For VWMo2S8 (Pmm2), the biaxial strain in the (100) plane giving a density of 5.63 g/cm³ (within 0.01 g/cm³) is determined by GFN1-xTB calculations in tblite. Results can be obtained for -2.25, -1.5, -0.75 and 0 %, but not for intermediate or other settings.

At -2.25 %, the first run yields 5.85 g/cm³.

The current value is too high, and stretching a crystal usually lowers its density. The search therefore moves to -1.5 %, which yields 5.78 g/cm³.

A linear estimate from the last two runs gives about +0.11 %. The closest setting available is 0 %, which yields 5.63 g/cm³.

The result is within tolerance, which ends the search after three runs.